We want the share of S replaced by Te at which Li2S (antifluorite) has a Young's modulus of 46 GPa. A deviation of up to 2 GPa is acceptable. The calculations use PBEsol in Quantum ESPRESSO. Only the settings 0, 25, 75 and 100 % are available for the calculations.

We begin at 0 %. The result is 80 GPa. The first setting lies at the end of the range. Its value is too high. So the search continues on the one side that is left, with 75 %. This gives 52 GPa.

A straight line through the last two runs reaches the target at about 91 %. The nearest available setting is 100 %. It gives 46 GPa. The value matches the target within the tolerance. The search is complete after three runs.

All runs from this exercise are collected in the following table. The order is the order of calculation.

```
share replaced (%)	Young's modulus (GPa)
0	80
75	52
100	46
```